For FeP (Pnma), the aim is to locate the biaxial strain in the (001) plane at which the density of states near the Fermi level equals 0.506 states/eV per atom within 0.006 states/eV per atom. The runs below were done with PBEsol in VASP. Calculations for this entry are available only at -2, -1, 0, +1 and +2 %.

The first run, at -2 %, gives 0.415 states/eV per atom. The opening run sat at the end of the available range and fell short of the target. Only one direction is left to try, so 0 % follows, with a result of 0.460 states/eV per atom. By a linear estimate from the last two runs, the target should lie near +2.0 %. Using the closest available setting, +2 %, gives 0.519 states/eV per atom. With the target bracketed by the runs at 0 % and +2 %, a setting in between, +1 %, is chosen, and it yields 0.488 states/eV per atom. Although +1 % and +2 % are adjacent settings whose results enclose the target of 0.506 states/eV per atom, neither falls within the tolerance, so the search finds no match. Of the two, +2 % comes closest at 0.519 states/eV per atom. A linear interpolation between them suggests the target would be reached near +1.6 %.